Searching crystals that contain gallium for a wanted band gap

Here we search among crystals. There are 13 crystals that contain gallium to choose from. We want a band gap of 0.43 eV (within 0.05 eV). Each calculation uses Elk with PBEsol and covers one candidate.

To guide the choice, we use the mean atomic mass. It is known for all candidates, as listed below.

| candidate | mean atomic mass (u) |
|---|---|
| GaIn2N3 (P-3m1) | 56.90 |
| TiGa (P4/mmm) | 58.80 |
| AlGaSbAs (R3m) | 73.35 |
| GaBP2 (P-4m2) | 35.62 |
| GaIn2P3 (P3m1) | 65.38 |
| Ga2InSbAs2 (P3m1) | 87.64 |
| Ga2O3 (R-3c) | 37.49 |
| GaRu (CsCl type) | 85.40 |
| Ti2GaC (P6_3/mmc) | 44.37 |
| AlGa3Ir4 (Im-3m) | 125.63 |
| LiGaS2 (P3m1) | 35.20 |
| ScGaPd2 (Heusler) | 81.88 |
| AlGa3AsP3 (Cm) | 50.50 |

For crystals that contain gallium, past results show a trend. When the mean atomic mass is higher, the band gap is mostly smaller. We let this guide the search. The first candidate is AlGa3AsP3. Its band gap comes out at 1.32 eV. Above the target, so the next candidate should have a higher mean atomic mass. ScGaPd2, at 81.88 u, gives 0.00 eV. Draw a straight line through the last two results. It puts the target at a mean atomic mass of about 71.66 u. Of the candidates left, AlGaSbAs comes nearest, at 73.35 u. It gives 0.39 eV. We have found the crystal we were looking for. The search is over.